**Tuning the band gap of LaLuY2O6 (P3m1) by biaxial strain in the (0001) plane**

Using PBE in VASP, we search for the biaxial strain in the (0001) plane that gives LaLuY2O6 (P3m1) a band gap of 3.960 eV, within 0.004 eV. The settings available for the runs were -2.25, -1.5, -0.75 and 0 %, and no others.

Starting with -2.25 %, we get 3.877 eV.

With the first run at an extreme setting and its value too low, every remaining setting lies on one side of it. Of these, we take -0.75 % next, and it gives 3.939 eV.

The straight line through the last two points meets the target at roughly -0.24 %. At 0 %, the closest available setting, the result is 3.962 eV.

The result is within the tolerance, so the search is complete after three runs in total.